# Biaxial strain in the (010) plane needed for TiGeO4 (Cmmm) to reach a target mean nearest-neighbour distance

Calculations with PBEsol in VASP 6.6.1 were run to find the biaxial strain in the (010) plane that brought the mean nearest-neighbour distance of TiGeO4 (Cmmm) to 1.919 Å within 0.001 Å. Runs were restricted to -0.5, 0, +0.5 and +1 %.

The search started at 0 %, which gave 1.912 Å.

The last result was too low. The next setting, +0.5 %, was chosen on the side indicated by the fact that stretching a crystal usually moves its atoms apart. It gave 1.919 Å.

This satisfied the target value, 1.919 Å, within the tolerance. The search was stopped after two runs.